The bulk modulus of crystals of space group P2/m compared with a target value

Using rVV10 in the unnamed plane-wave code, we calculate the bulk modulus of 12 crystals of space group P2/m one by one until one reaches 34 GPa, within 1 GPa.

For each candidate, the mean nearest-neighbour distance is already known from previous calculations:

```
candidate   mean nearest-neighbour distance (Å)
Hf3TaSe6S2                               2.6183
GeSeS                                    2.5240
GeSnI4                                   3.1006
Bi4Te4SeS                                3.0890
Al2Si2TeS                                2.4138
HfPdS4                                   2.4849
HfPdTe4                                  2.8296
MoSnS4                                   2.4744
AsPTe3                                   2.8519
HfPtS4                                   2.4819
ZrPdS4                                   2.4924
TiPdS4                                   2.4451
```

Within crystals of space group P2/m, the bulk modulus has mostly been lower where the mean nearest-neighbour distance is larger, according to earlier results. This rule, limited to crystals of space group P2/m, steers the choice of candidates.

We begin with AsPTe3. Its bulk modulus comes out as 38 GPa.

Because this is too high, we try Bi4Te4SeS, which has a larger mean nearest-neighbour distance (3.0890 Å), and obtain 34 GPa.

The search ends with this crystal, after two runs.